Adjusting share of Hg replaced by Cd to reach a chosen Debye temperature for HgS (zinc blende)

For HgS (zinc blende), at which share of Hg replaced by Cd does the Debye temperature come to 165.0 K within 3.0 K? This is settled by PBEsol calculations in VASP. Worth bearing in mind that runs are limited to 0, 25, 50, 75 and 100 %.

At 100 % the calculation returns 218.0 K. As the opening run used the end-most setting and the result was too high, the search can only go one way from here. 50 % gave 187.0 K. Drawing a straight line through the last two points puts the target near 15 %. We run the nearest available setting, 25 %, and get 175.2 K. On a straight line through the last two results, the target would lie at about 3 %. The nearest setting to hand is 0 %. It gives 165.8 K. That is within the tolerance of the target, so the search stops here after four runs.